Matching a wanted electron affinity within films that contain tin

Which of 12 films that contain tin has an electron affinity of 5.36 eV, within 0.09 eV? The electron affinity is calculated for one candidate at a time with PBE in GPAW.

Previous calculations supply the following values of mean nearest-neighbour distance:

| candidate | crystal structure | film | mean nearest-neighbour distance (Å) |
|---|---|---|---|
| SnPbTeS(010) | Cm | 4.4 Å | 2.741 |
| SnPb2SeS2(11-20) | P3m1 | 4.3 Å | 2.702 |
| Sn3N4(0001) | P6_3/m | 6.9 Å | 2.011 |
| SnPbSeS(11-20) | R3m | 4.3 Å | 2.693 |
| ZnSnAs2(11-20) | P3m1 | 6.3 Å | 2.518 |
| Li2MgGe2Sn(11-20) | R3m | 4.5 Å | 2.682 |
| PtSnSe(001) | P2_13 | 6.4 Å | 2.540 |
| ZnSnAsP(11-20) | R3m | 8.3 Å | 2.468 |
| GeSn2C(11-20) | R3m | 6.0 Å | 2.213 |
| NiSnAs2(11-20) | R3m | 6.0 Å | 2.361 |
| Ca2Mg4Sn3(111) | – | 12 Å, Ca at the surface | 2.970 |
| SnO2(001) | rutile | 6.5 Å | 2.001 |

Among films that contain tin, a larger mean nearest-neighbour distance has mostly gone with a smaller electron affinity in earlier results, and the search uses this.

The calculation for GeSn2C(11-20), the first candidate, gives 4.18 eV. The result is below the target. We turn to SnO2(001), whose mean nearest-neighbour distance is smaller at 2.001 Å, and obtain 6.16 eV. A straight line through the last two results puts the target at a mean nearest-neighbour distance of about 2.087 Å. Of the remaining candidates, Sn3N4(0001) comes nearest, with 2.011 Å, and it gives 5.54 eV. No crystal meeting the condition was found in three runs. Taken together with the guiding rule, the results narrow the wanted mean nearest-neighbour distance to the interval between 2.011 Å and 2.213 Å. The untried candidates all lie outside it, so the search ends. The closest value obtained was 5.54 eV, for Sn3N4(0001).